We search for the pressure that gives GaAs (zinc blende) a lattice parameter a of 5.654 Å within 0.008 Å. The lattice parameter a is calculated with PBE+D3 in CP2K 2026.2. Only the settings 0, 1.5, 3 and 6 GPa are available for calculation.

At 0 GPa, the first run yields 5.715 Å. The search has so far given a value that is too high. We used the fact that pressure usually shortens the lattice parameters to choose the next setting. That setting is 1.5 GPa. The result is 5.674 Å. The last step moved toward the target without reaching it. Going further, the run at 6 GPa gives 5.569 Å. From a straight line through the last two results, the target lies at about 2.4 GPa. The next run is at 3 GPa and gives 5.636 Å. No available setting meets the target of 5.654 Å within the tolerance. The target falls between the results for 1.5 GPa and 3 GPa, which are adjacent settings. Of these two, 3 GPa comes closest, with 5.636 Å. Linear interpolation places the target at about 2.3 GPa.